Search among point defects in crystals that contain nitrogen for a given defect formation energy

Calculations with r2SCAN in the unnamed code, one candidate at a time, look for a defect formation energy of 4.6 eV within 0.1 eV among 9 point defects in crystals that contain nitrogen. From previous calculations, the candidates have the following outward shifts of the neighbours:

\begin{tabular}{lrrr}
\hline
candidate & crystal structure & defect & mean outward shift of neighbours (Å) \\
\hline
MoN & P6\_3/mmc & Mo vacancy (site 1 of 2), −0.8\% biaxial strain in the (0001) plane, cell of 31 atoms & 0.0 \\
Ta2VN3 & P3 & Ta vacancy (site 4 of 4), cell of 35 atoms & 0.1 \\
Ta5NbN6 & Pm & N vacancy (site 1 of 6), cell of 23 atoms & 0.0 \\
RuMo2N3 & Cmc2\_1 & Mo vacancy (site 2 of 2), cell of 35 atoms & 0.0 \\
RuWN & P4/nmm & N vacancy, cell of 23 atoms & 0.0 \\
NbMoN2 & Pmm2 & N vacancy (next to 2 Mo and 4 Nb), cell of 31 atoms & 0.0 \\
ZnN6 & C2 & N vacancy (site 6 of 8), cell of 41 atoms & -0.3 \\
ZrTi2N3 & I4/mmm & Ti-on-Zr antisite, cell of 30 atoms & -0.1 \\
Si3Ge3N8 & Imm2 & N vacancy (site 2 of 4), cell of 27 atoms & 0.0 \\
\hline
\end{tabular}

Among point defects in crystals that contain nitrogen, those with a larger outward shift of the neighbours have mostly had a higher defect formation energy in earlier results, which guides the search. Candidate 1 is the N vacancy in Ta5NbN6, with a defect formation energy of 3.7 eV. Since the target is undershot, the next candidate is the Ta vacancy in Ta2VN3, whose outward shift of the neighbours is larger at 0.1 Å, and it returns 4.6 eV. This crystal is the one looked for, and the search ends here.